**A search over pressure for a given lattice parameter a in Ag3Au3Sb2 (R3m)**

We want to find the pressure at which Ag3Au3Sb2 (R3m) has a lattice parameter a of 4.59 Å, within 0.01 Å. The runs are done with PBEsol, using VASP 6.6.1. We should keep in mind that runs can only be made at the following settings: 0, 4, 8 and 16 GPa.

We begin at 0 GPa and obtain 4.75 Å. The value so far is too high. Since pressure usually shortens the lattice parameters, the next setting should lie on the side this indicates, and so we take 4 GPa, which gives 4.70 Å. A linear estimate from the last two runs puts the target at roughly 12.8 GPa. The nearest setting is 16 GPa, which gives 4.59 Å. That meets the tolerance, and we can stop after three runs.